Zn2In2O5 (P6_3/mmc): setting the density by biaxial strain in the (0001) plane

Our goal here: a density of 6.18 g/cm³ for Zn2In2O5 (P6_3/mmc), within 0.01 g/cm³, by choosing the right biaxial strain in the (0001) plane. All runs are done with PBEsol+D3 in SIESTA. You can pick from 0, +1, +2 and +3 %, and no other settings are possible for the runs.

Our starting point is +3 %, with a result of 6.10 g/cm³.

The result so far is too low. Since stretching a crystal usually lowers its density, the next run uses +1 %, which gives 6.22 g/cm³.

From the last two runs, a linear estimate puts the target at roughly +1.7 %. We run at +2 %, as close as we can get, and obtain 6.16 g/cm³.

Here the search runs out of settings. 6.18 g/cm³ lies between what +1 % and +2 % give, but both results are outside the tolerance. The nearer one comes from +2 %, with 6.16 g/cm³. A straight line between the two results suggests about +1.7 % as the setting that would reach the target.